# Finding a crystal with a given elastic constant C12 among crystals that contain calcium

Here it is shown how one of 11 crystals that contain calcium can be found with an elastic constant C12 within 3.00 GPa of 61.92 GPa. Each calculation is made with CHGNet 0.3.0 in the chgnet package and covers a single candidate.

The mean nearest-neighbour distance of each candidate is known from earlier calculations and is listed in the following table.

\begin{tabular}{lr}
\hline
candidate & mean nearest-neighbour distance (Å) \\
\hline
CaCu5 (P6/mmm) & 2.5697 \\
BaCaMn2O6 (P4/mmm) & 2.1101 \\
Ca2TiGeO6 (P4/mmm) & 2.0548 \\
Ca2VGeO6 (P4/mmm) & 2.0503 \\
CaPd5 (P6/mmm) & 2.7668 \\
CaSnO3 (cubic perovskite) & 2.2018 \\
CaNi5 (P6/mmm) & 2.4901 \\
CaZn5 (P6/mmm) & 2.7111 \\
Ca3PbO (Pm-3m) & 2.6489 \\
Ca3TiCoO6 (R-3c) & 2.0917 \\
CaCuO2 (P4/mmm) & 2.0811 \\
\hline
\end{tabular}

For crystals that contain calcium, the mean nearest-neighbour distance and the elastic constant C12 have mostly moved in opposite directions in earlier results: a larger mean nearest-neighbour distance went with a lower elastic constant C12. The next candidate is chosen on this basis. First, Ca3TiCoO6 is calculated, and a value of 78.30 GPa is found. The result lies above the target. For this reason CaSnO3 is taken next, as its mean nearest-neighbour distance is larger (2.2018 Å). A value of 114.11 GPa is obtained. For CaSnO3, the result moved away from the target rather than towards it. It can be seen that mean nearest-neighbour distance is not the only thing that matters. The search is therefore carried on. A larger mean nearest-neighbour distance should bring the value down, so Ca3PbO is chosen, with 2.6489 Å. Its result is 51.99 GPa. From the last two results, a straight line suggests a mean nearest-neighbour distance of about 2.5774 Å. The candidate closest to this is CaCu5, with 2.5697 Å, and a value of 62.06 GPa is found. The target, 61.92 GPa, is met within the tolerance, so the search ends with this crystal after four runs.